Si3GeO8 (Pmmm): setting the band gap with the strain along [100] under uniaxial stress

The question here is at which strain along [100] under uniaxial stress the band gap of Si3GeO8 (Pmmm) reaches 4.811 eV, within 0.008 eV. We answer it with r2SCAN calculations in VASP 6.6.1. The available settings are limited to 0, +0.5, +1 and +1.5 %.

Starting at 0 %, the result is 4.871 eV. The value from the first run, made at one end of the range of settings, is too high. The remaining candidates all lie on one side of it. Taking +1 % next, we get 4.761 eV. Drawing a straight line through the last two results, we expect the target near +0.55 %. We take the closest available setting, +0.5 %, and get 4.816 eV. The result falls within the tolerance, so the search is finished after three runs.

The following table gathers every run described so far, listed in the order they were made.

| strain (%) | band gap (eV) |
|---|---|
| 0 | 4.871 |
| 1 | 4.761 |
| 0.5 | 4.816 |